Target: a volume per atom of 12.36 Å³ for V3Co (Pm-3n), to within 0.03 Å³, by varying the biaxial strain in the (110) plane. Calculations were done with PBEsol in the unnamed plane-wave code. Only -2, -1, 0, +1 and +2 % can be used as settings for the runs.

The run at 0 % comes out at 12.09 Å³. The value so far is too low. Since stretching a crystal usually gives it more volume, the next run uses +1 %, which gives 12.23 Å³.

From the last two runs, a linear estimate gives roughly +1.9 %. The run at +2 %, the closest available, yields 12.38 Å³. That is within the tolerance of the target, so the search stops here.

The runs described above are listed below in the order in which they were carried out.

```json
[
  {"strain (%)": 0, "volume per atom (Å³)": 12.09},
  {"strain (%)": 1, "volume per atom (Å³)": 12.23},
  {"strain (%)": 2, "volume per atom (Å³)": 12.38}
]
```